The aim here is to find the strain along [0001] under uniaxial stress at which the density of Pt2Te3 (R-3m) reaches 10.95 g/cm³, to within 0.01 g/cm³. This was done with calculations using PBE+D3(BJ) in VASP 6.6.1. For this part of the report, the only settings that could be modelled were 0, +1.2, +2.4 and +3.6 %.

A first run was made at 0 %, and the result is 11.03 g/cm³.

It is known that stretching a crystal usually lowers its density. As the result up to this point was too high, this pointed towards +2.4 %, which gave 10.87 g/cm³.

A linear estimate based on the last two runs gives about +1.2 %. The nearest available setting is +1.2 %, and there the result is 10.95 g/cm³.

The result is within the tolerance of the target, so the search finished after three runs.